# The elastic constant C12 across crystals that contain tellurium and how to locate a target value

We have 10 crystals that contain tellurium and want one with an elastic constant C12 of 34.4 GPa, give or take 0.9 GPa. The elastic constant C12 is calculated with rVV10, using the unnamed plane-wave code, for one crystal at a time.

For each candidate, the volume per atom is known from previous calculations. We list these values first.

| candidate | structure | volume per atom (Å³) |
|---|---|---|
| PbSb2Te2S2 | R-3m | 29.997 |
| Mo4Te5S3 | P3m1 | 23.193 |
| Sn3TeSe8 | R-3m | 27.811 |
| Mo4Te7Se | P3m1 | 25.874 |
| ReTe2 | P6_3/mmc | 27.305 |
| Hf3TiTe8 | R-3m | 31.395 |
| Zr4Te3Se3S2 | P3m1 | 27.237 |
| VCrTe4 | P-3m1 | 26.601 |
| Sn3Te5Se | R3 | 31.743 |
| Hf2Te3Se | P3m1 | 30.093 |

Among crystals that contain tellurium, a larger volume per atom has mostly gone with a lower elastic constant C12 in earlier results. This tells us where to look first.

For Mo4Te7Se, our first candidate, the calculation gives 31.8 GPa. Too low. We therefore choose Mo4Te5S3, with a smaller volume per atom of 23.193 Å³, and obtain 35.2 GPa. This crystal meets the target of 34.4 GPa within the tolerance, so it is the one we were looking for. The search took two runs.